For YCuO2 (P6_3/mmc), we need the strain along [0001] under uniaxial stress at which its uniaxial stress comes to -3.423 GPa within 0.300 GPa. We find it with PET-OMat-S runs in UPET. We can run at -1.6, -0.8, +0.8 and +1.6 % only.

At +0.8 %, the first result is 1.710 GPa.

It is known that more stretching needs more tensile stress. As the current value is too high, the search moves to -0.8 % and obtains -1.712 GPa.

Linearly, the last two runs point to about -1.60 %. Running at -1.6 %, the nearest available, yields -3.373 GPa.

Target reached: -1.6 % gives -3.373 GPa, using three runs in total.